Suppose we want a crystal with a band gap of 2.109 eV, give or take 0.090 eV, among 9 crystals that contain indium. We calculate the band gap of the candidates one by one with LAK, using VASP 6.6.1. Before these calculations, the structures had been relaxed with another method, r2SCAN. To guide the search, we can use the mean atomic mass of each candidate, which is already known and given in the table.

```
candidate    structure  mean atomic mass (u)
Al5InSb4As2       P3m1                    74
Al5InP6             Cm                    36
ScInN2          P4/nmm                    47
InFeO3             R3c                    44
In2BiSb          P-4m2                   140
In2TeS            R-3m                    97
MgZrInC          P-6m2                    61
Al2InAs2P         P3m1                    58
Ga5InSb4As2       P3m1                    92
```

Among crystals that contain indium, earlier results show that the band gap is mostly smaller when the mean atomic mass is higher. This guided which candidate we tried. We start with In2BiSb. Its band gap is 0.000 eV. Since we are below the target, we look for a lower mean atomic mass. For MgZrInC it is 61 u, and the result is 0.000 eV. We need to bring the value up, so the next crystal should have a lower mean atomic mass. We pick Al5InP6 (36 u) and get 2.150 eV. With this result the crystal meets the requirement, and the search stops.